Selecting among crystals of space group I4/mmm that contain nickel by longitudinal speed of sound

Which of 8 crystals of space group I4/mmm that contain nickel has a longitudinal speed of sound of 7.34 km/s, within 0.05 km/s? The longitudinal speed of sound is calculated with r2SCAN in the unnamed code, one candidate at a time. Below, each candidate is listed with its known mean atomic mass.

| candidate | mean atomic mass (u) |
|---|---|
| Ni8W | 72.6 |
| NiCu2Pt | 95.2 |
| LiNi8 | 52.9 |
| Al2Ni5Pt | 67.8 |
| Al2NiPt5 | 136.0 |
| TaNi3 | 89.3 |
| NbAl5Ni2 | 43.2 |
| NiCu2Ag | 73.4 |

Among crystals of space group I4/mmm that contain nickel, a higher mean atomic mass has mostly gone with a lower longitudinal speed of sound in earlier results. The search uses this to pick the next candidate. NiCu2Pt comes first and gives a longitudinal speed of sound of 4.66 km/s. Too low, so the search moves to a lower mean atomic mass. NbAl5Ni2, with 43.2 u, gives 7.32 km/s. This is the crystal that was looked for, and the search ends.